At which biaxial strain in the (001) plane does the volume per atom of MgO (rock salt) come to 9.422 Å³, to within 0.020 Å³? Calculations with rigid-ion Morse in LAMMPS 22 Jul 2025 are used to answer this. Calculations are available only at the following settings: -1.6, -0.8, 0, +0.8 and +1.6 %.

At 0 %, the initial calculation yields 9.530 Å³. So far the result is too high. It is known that stretching a crystal usually gives it more volume. The search therefore moves to -1.6 %, which yields 9.338 Å³.

A linear estimate based on the last two results places the target near -0.90 %. The closest setting that can be used is -0.8 %, and it yields 9.433 Å³. The deviation from the target is within the tolerance, and the search stops here.